Search for a target effective electron mass among crystals that contain tantalum

The question considered is which of 13 crystals that contain tantalum reaches an effective electron mass of 2.926 mₑ, with a tolerance of 0.080 mₑ. The effective electron mass is computed candidate by candidate, with mBJ in VASP 6.6.1. The crystal structures were relaxed beforehand with PBEsol. Earlier calculations give the following values of band gap for the candidates.

| candidate | structure | band gap (eV) |
|---|---|---|
| Na2TaNbO6 | R3m | 3.4 |
| Ta2O5 | Pbam | 4.3 |
| TaNbAg2O6 | Amm2 | 2.3 |
| TaAlO4 | P2_1 | 4.3 |
| TaInO4 | P2/c | 5.2 |
| YTaSi2O8 | I-4m2 | 4.8 |
| LuScTa2O8 | P2 | 5.4 |
| Li2TaNbO6 | R-3 | 3.8 |
| YTaO4 | P2/c | 5.2 |
| Ta2O5 | C2/c | 4.4 |
| YTaGe2O6 | Fm-3m | 2.2 |
| TaNbAg2O6 | R-3 | 1.6 |
| LuTa2AlO8 | Immm | 3.7 |

The choice of candidate is guided by earlier results for crystals that contain tantalum: where the band gap is larger, the effective electron mass is mostly larger as well.

The search starts with TaAlO4, which gives 2.696 mₑ. Since the result is below target, YTaSi2O8 is chosen for its larger band gap of 4.8 eV. It gives 2.946 mₑ. This crystal is the one that was sought, and the search ends here.